Calculations at the LDA level with FLEUR were used to find the thickness of a film with (110) faces for which the net spin moment per atom of MnAl2Ni (P4/mmm) equals 0.647 μB to within 0.003 μB. The crystal structures had been relaxed beforehand with PBE. Runs can be performed only at the settings 4, 5.9, 7.9 and 9.9 Å, and no intermediate values are accessible.

A first run at 9.9 Å gave 0.594 μB. The first run was performed at an end of the range of settings and fell short of the target. The remaining candidates therefore lay on one side only, and the calculation was repeated with 7.9 Å, giving 0.646 μB. Agreement within the tolerance was thereby reached after two runs, and the search was ended.